Search for a prescribed formation energy among crystals that contain cerium

r2SCAN calculations in VASP, one candidate at a time, are used to find which of 10 crystals that contain cerium reaches a formation energy of -2.892 eV/atom within 0.100 eV/atom. Each candidate's volume per atom, taken from earlier calculations, is listed in the table.

```
candidate,volume per atom (Å³)
LaCe2Ir9 (R3m),18.097
CeGaO3 (cubic perovskite),11.549
Ce2CuO4 (I4/mmm),13.336
CeZnCuO4 (I4mm),12.008
CeCu2BiSe2O2 (P4mm),17.506
CeCu2Si2 (I4/mmm),16.119
La2CeIr9 (R3m),18.320
CePdSn (half-Heusler),24.938
CeIr3 (R-3m),17.841
Ce2ZrO6 (P-3m1),12.577
```

Earlier results show that crystals that contain cerium with a larger volume per atom mostly have a higher formation energy. The selection follows this trend.

The calculation begins with La2CeIr9 and yields -0.621 eV/atom. This is too high, so a crystal with a smaller volume per atom follows: CeGaO3 (11.549 Å³), giving -2.893 eV/atom. This crystal meets the target of -2.892 eV/atom, ending the search after two runs.